Selecting films that contain tellurium by ionisation energy

This entry searches 10 films that contain tellurium for an ionisation energy of 5.56 eV within 0.05 eV. Each candidate is calculated in turn with r2SCAN+rVV10 in VASP. The geometries were relaxed with PBE prior to these calculations. Known band gap of the candidates, from earlier calculations:

```
candidate           crystal structure    film  band gap (eV)
GeSnTeSe(11-20)                   R3m  19.1 Å           0.62
MgZnTe2(11-20)                   P3m1   8.9 Å           2.69
Ge2Sb2Te5(010)                     Cm  12.2 Å           0.58
Tl2CdSnTe4(100)                 I-42m   8.7 Å           1.36
CdTe(10-10)                  wurtzite  12.1 Å           1.56
Mg2BeCd2Te5(11-20)                R3m   6.8 Å           2.20
Zn4TeSe2S(11-20)                 P3m1   4.1 Å           3.19
BaTe(110)                   rock salt  12.5 Å           1.51
PbTe(001)                   rock salt   9.8 Å           1.10
Pb5TeS4(110)                     C2/m   8.2 Å           1.39
```

The candidates are films that contain tellurium. Earlier results for films that contain tellurium indicate that a larger band gap mostly comes with a higher ionisation energy, and this guides which candidate is tried. The search begins with Ge2Sb2Te5(010), whose ionisation energy comes out at 4.71 eV. This is too low, so a crystal with a larger band gap is next: CdTe(10-10), with 1.56 eV. It gives 5.59 eV. This crystal is the one sought, and the search ends after two runs.